Among 9 crystals that contain zirconium, we look for one whose formation energy comes to -0.5413 eV/atom, allowing 0.0900 eV/atom either way. We calculate the formation energy with PBEsol in VASP, one crystal at a time. Earlier calculations give us the mean nearest-neighbour distance of every candidate. These values are collected in the following table.

| candidate | mean nearest-neighbour distance (Å) |
|---|---|
| Li4Zr2SiGeO10 (P-4m2) | 1.84 |
| Zr2TaC3 (I4/mmm) | 2.25 |
| ZrSi2GeO8 (P1) | 1.68 |
| Ba3ZrSn2O9 (P4/mmm) | 2.24 |
| Zr2HfMoC4 (Cm) | 2.25 |
| ZrHfV2Re2 (Imm2) | 2.73 |
| Zr3TiS8 (R-3m) | 2.48 |
| CaZrO3 (I4/mcm) | 2.15 |
| Ba4Zr2SnPbO12 (I4/mmm) | 2.25 |

Among crystals that contain zirconium, a larger mean nearest-neighbour distance mostly goes together with a higher formation energy, as earlier results show. This gives us a useful hint for choosing the next candidate. To begin, we calculate Ba4Zr2SnPbO12 and obtain a formation energy of -2.7273 eV/atom. Since the value is too low, a crystal with a larger mean nearest-neighbour distance is chosen next. This is ZrHfV2Re2, with 2.73 Å, and it gives -0.3911 eV/atom. To bring the value down, a crystal with a smaller mean nearest-neighbour distance is needed. Zr3TiS8, with a mean nearest-neighbour distance of 2.48 Å, gives -1.5032 eV/atom. The search has now run its course without finding the crystal it was looking for. Based on the results and the rule we followed, the mean nearest-neighbour distance of that crystal should lie between 2.48 Å and 2.73 Å. The remaining candidates all lie outside this range. For reference, the closest result was that of ZrHfV2Re2, at -0.3911 eV/atom.